Calculations with PBEsol, performed in Quantum ESPRESSO 7.5 for one candidate at a time, are used to find which of 9 crystals of space group R-3 has a density of 2.3 g/cm³ to within 0.1 g/cm³. For all candidates, the mean atomic mass is available in advance, as shown below.

\begin{tabular}{lr}
\hline
candidate & mean atomic mass (u) \\
\hline
Ba2NiB6O12 & 28.10 \\
Na3YCl6 & 37.06 \\
Li2TaNbO6 & 38.37 \\
CdGeO3 & 46.61 \\
LiAsO3 & 25.97 \\
MgSnO3 & 38.20 \\
MgSiO3 & 20.08 \\
LiAsH6 & 10.99 \\
MgGeO3 & 28.99 \\
\hline
\end{tabular}

For crystals of space group R-3, earlier results indicate that the density is mostly higher where the mean atomic mass is higher. This trend is used to choose the next candidate. The search begins with CdGeO3, which gives 6.8 g/cm³. The value is above the target. A lower mean atomic mass is therefore sought, and LiAsH6 (10.99 u) is calculated next, giving 2.2 g/cm³. This result matches the target within the tolerance, so the crystal is the one being looked for. The search required two runs.